Matching a target mean nearest-neighbour distance in Ge3Bi2O9 (P6_3/m) by varying the biaxial strain in the (11-20) plane

Which biaxial strain in the (11-20) plane gives Ge3Bi2O9 (P6_3/m) a mean nearest-neighbour distance of 1.7975 Å, within 0.0008 Å? To find out, we ran r2SCAN+D3(BJ) calculations in VASP 6.6.1 at several settings. The available settings for this search are -3.6, -2.4, -1.2 and 0 %, so the answer has to be taken from these alone.

The initial setting is 0 %, and it gives 1.8000 Å. Because stretching a crystal usually moves its atoms apart, a result that is too high tells us which side of the range to try next. We therefore choose -1.2 % and obtain 1.7960 Å. Between -1.2 % and 0 % the result passes the target of 1.7975 Å, but neither of these neighbouring settings lands within the tolerance. The best available result is 1.7960 Å, from -1.2 %. Linear interpolation places the target at roughly -0.7 %.